**What biaxial strain in the (001) plane gives NbO2 (I4_1/amd) the mean nearest-neighbour distance we are after**

To find the biaxial strain in the (001) plane at which NbO2 (I4_1/amd) has a mean nearest-neighbour distance of 2.0095 Å (within 0.0020 Å), I did a series of RPBE runs with SIESTA. I should mention that I'm limited to -1.5, -1, -0.5 and 0 %, and runs at any other setting aren't possible.

I started at -0.5 %, which gave 2.0199 Å.

Because stretching a crystal usually moves its atoms apart, a value that is too high tells you which side of the range to search. I therefore went to -1 % and got 2.0097 Å. That falls within the tolerance, so no further runs were needed.